Which of 12 crystals of three elements had an effective hole mass of 0.367 mₑ, within 0.070 mₑ? We calculated one candidate after another with PBE in ABINIT. The band gap of each candidate was known from earlier calculations:

| candidate | structure | band gap (eV) |
|---|---|---|
| AlIn2N3 | Cmc2_1 | 0.90 |
| Ga6P5N | C222 | 0.76 |
| LiTaO3 | R-3 | 4.46 |
| NaLiS2 | P6_3/mmc | 0.88 |
| YTaO4 | Cmmm | 2.76 |
| CaLi2I4 | P-42m | 4.05 |
| Al3GaO6 | R3 | 4.52 |
| KBH4 | F-43m | 6.21 |
| Ga8As7P | Cm | 0.30 |
| Si3SnC4 | P-43m | 1.76 |
| AlGa2N3 | P3m1 | 2.17 |
| GaInP2 | Pmc2_1 | 0.82 |

For crystals of three elements, a larger band gap had mostly come with a larger effective hole mass in earlier results, so the search followed that trend.

The search began with YTaO4, at 2.471 mₑ. The value exceeded the target, so we moved to a smaller band gap and took Ga8As7P (0.30 eV), which gave 0.054 mₑ. A straight line through the last two results put the target at a band gap of about 0.62 eV. Of those left, Ga6P5N came nearest, at 0.76 eV, and gave 0.196 mₑ. Following a straight line through the last two points to a band gap of about 1.31 eV, we chose AlIn2N3 (0.90 eV). The result was 0.321 mₑ. This was the crystal being looked for, and the search ended there.